The target is a mean nearest-neighbour distance of 2.504 Å for Ti3CoPd2Ge3 (Amm2), with a tolerance of 0.001 Å. The strain along [001] under uniaxial stress is varied, and each setting is calculated with PBE in CP2K 2026.2. Only the values -2, -1, 0, +1 and +2 % can be sampled in the calculations.

We start at 0 %. The result is 2.501 Å.

The last value was too low. It is known that stretching a crystal usually moves its atoms apart. This points to +1 % as the next setting. The run gave 2.505 Å.

This value is close enough to the target. The search is complete after two runs.